Which of 11 crystals of space group Pm has a mean nearest-neighbour distance of 2.4810 Å, within 0.0100 Å? We calculate the mean nearest-neighbour distance one candidate at a time with PBEsol in the unnamed code.

The mean atomic mass of each candidate is already known:

<table>
<tr><th>candidate</th><th>mean atomic mass (u)</th></tr>
<tr><td>MnFe2Ni6Pd3</td><td>69.8</td></tr>
<tr><td>AlAgTe2</td><td>97.5</td></tr>
<tr><td>AlGaIn2P4</td><td>56.3</td></tr>
<tr><td>SiGe2Sn</td><td>73.0</td></tr>
<tr><td>In4SeS3</td><td>79.3</td></tr>
<tr><td>Ti2Pt2Si3Ge</td><td>80.3</td></tr>
<tr><td>Zr3HfSi2C2</td><td>66.5</td></tr>
<tr><td>MnPb3Te2Se2</td><td>136.2</td></tr>
<tr><td>AlIn5As3P3</td><td>76.6</td></tr>
<tr><td>HfTi2WSi4</td><td>71.3</td></tr>
<tr><td>Si6SnC</td><td>37.4</td></tr>
</table>

In crystals of space group Pm, a larger mean nearest-neighbour distance mostly goes with a higher mean atomic mass, according to earlier results. This guides the search.

The search begins with AlGaIn2P4. The result is 2.4050 Å.

The value is below the target. We move to a higher mean atomic mass and try Zr3HfSi2C2 (66.5 u), which gives 2.3421 Å.

Zr3HfSi2C2 goes the wrong way, against the rule of thumb. The mean atomic mass alone does not decide the result. Since the result is too low, the next candidate has a higher mean atomic mass: Ti2Pt2Si3Ge, at 80.3 u, giving 2.4974 Å.

From the last two results, a straight line gives about 78.8 u for the mean atomic mass. We take In4SeS3 (79.3 u) and get 2.5418 Å.

For In4SeS3, the value moved away from the target. The mean atomic mass does not explain everything, so we keep searching. Since the result is too high, the next candidate has a lower mean atomic mass: HfTi2WSi4, at 71.3 u, giving 2.4799 Å.

This crystal is the one we were looking for.